The search covers 11 crystals that contain lithium. The goal is an elastic constant C13 within 3 GPa of 17 GPa, computed with PBEsol in Quantum ESPRESSO for one candidate after another. From earlier calculations, the candidates have the following volumes per atom:

| candidate | structure | volume per atom (Å³) |
|---|---|---|
| Li4PCl | R-3m | 17.781 |
| LiBeSb | P4/nmm | 17.466 |
| LiAlO2 | R-3m | 8.064 |
| BaLiAs | P-6m2 | 26.281 |
| Li2TaSbO6 | R3 | 10.434 |
| LiGaO2 | I4_1/amd | 8.702 |
| NaLiS | P4/nmm | 17.248 |
| LiNbO2 | P6_3/mmc | 9.408 |
| Li2ZnSnS4 | I-42m | 20.739 |
| LiTaTe2 | P6_3/mmc | 22.032 |
| LiTaO3 | R3c | 10.497 |

The choice follows a trend from earlier results for crystals that contain lithium: where the volume per atom is larger, the elastic constant C13 is mostly lower.

LiAlO2 is calculated first and gives 31 GPa.

To bring the value down, the next choice has a larger volume per atom: LiTaO3, with 10.497 Å³, giving 84 GPa.

LiTaO3 goes against the rule of thumb, since its result lies further from the target. The volume per atom alone does not decide the outcome. To bring the value down, the next choice has a larger volume per atom: LiTaTe2, with 22.032 Å³, giving 37 GPa.

Since the value exceeds the target, we pick BaLiAs, with a larger volume per atom of 26.281 Å³. Its result is 14 GPa.

The result meets the target, so this crystal ends the search.